Among 9 films with (11-20) faces, we look for one with an ionisation energy of 6.09 eV, to within 0.08 eV. Each candidate is calculated in turn, with r2SCAN+D4 in the unnamed plane-wave code. The structures used here had already been relaxed with PBEsol. The table lists the band gap of each candidate, as known from earlier calculations.

| candidate | crystal structure | film | band gap (eV) |
|---|---|---|---|
| Al2O3(11-20) | R-3 | 4.8 Å | 4.2 |
| GaIn3N4(11-20) | R3m | 8.6 Å | 0.7 |
| GaInSb2(11-20) | R3m | 4.5 Å | 1.3 |
| InF3(11-20) | R-3c | 8.1 Å | 3.9 |
| Zn2Hg3Te4Se(11-20) | R3m | 8.8 Å | 1.3 |
| Na3I2Br(11-20) | P-6m2 | 4.3 Å | 4.8 |
| Al2GaAs3(11-20) | P3m1 | 8.0 Å | 1.4 |
| ZnHgSeS(11-20) | P3m1 | 4.0 Å | 2.3 |
| In2AsP(11-20) | R3m | 6.3 Å | 0.7 |

Earlier results for films with (11-20) faces show that those with a larger band gap mostly have a higher ionisation energy. We use this to guide the choice.

1. We begin with Al2O3(11-20), which gives 7.32 eV.
2. Too high, so we move to a smaller band gap and try ZnHgSeS(11-20) (2.3 eV), which gives 6.05 eV.

This is the crystal we were looking for, found after two runs.